We search 8 crystals of space group P-3m1 that contain phosphorus for a band gap of 1.8 eV, within 0.1 eV, using HSE06@PBE calculations in GPAW 26.7.0, one candidate after another. Structures were not relaxed with the method used here but earlier, with PBE. For every candidate, the mean atomic mass is already available:

| candidate | mean atomic mass (u) |
|---|---|
| Hf2P2S | 90.20 |
| SrMg2P2 | 39.64 |
| CaBe2P2 | 24.01 |
| SrCd2P2 | 74.88 |
| CaCd2P2 | 65.37 |
| BaSrMg4P4 | 44.61 |
| BaMg2P2 | 49.58 |
| BaCd2P2 | 84.82 |

To pick the next candidate, we use a trend seen in earlier results for crystals of space group P-3m1 that contain phosphorus: a higher mean atomic mass mostly comes with a smaller band gap.

We start with BaCd2P2. Its band gap comes out as 1.3 eV.

That is too low, so the next candidate should have a lower mean atomic mass: CaCd2P2, with 65.37 u. It gives 1.5 eV.

Taking a straight line through the last two points, the target falls at a mean atomic mass of about 36.20 u. Nearest among the rest is SrMg2P2 at 39.64 u, giving 2.2 eV.

A straight line through the last two results puts the target at a mean atomic mass of about 54.34 u. Among the candidates left, BaMg2P2 comes nearest (49.58 u), and it gives 1.8 eV.

The search among the candidates therefore ends with this crystal, whose result lies within the tolerance.